The target is an elastic constant C11 of 112.38 GPa for Zn2SeS (P-4m2), to within 0.80 GPa. Runs with PBEsol in Quantum ESPRESSO at different values of the biaxial strain in the (001) plane are used to locate it. The available settings for this search are 0, +1.5, +3 and +4.5 %, so the answer has to be taken from these alone.

At 0 %, the starting point, the result is 122.99 GPa. The starting setting was at one end of the range, and the value it produced is too high. This leaves only settings on one side to try. We therefore continue with +1.5 %, which yields 118.36 GPa. A straight line through the last two runs reaches the target at about +3.4 %. The nearest available setting is +3 %, which gives 113.89 GPa. The last step went the right way but not far enough, so the next run is at +4.5 %, further on. It gives 110.01 GPa. Since the settings +3 % and +4.5 % are neighbours and their results bracket the target of 112.38 GPa without either falling within the tolerance, no available setting satisfies the requirement. The closest is +3 %, which gives 113.89 GPa. A straight-line estimate puts the target at about +3.6 %.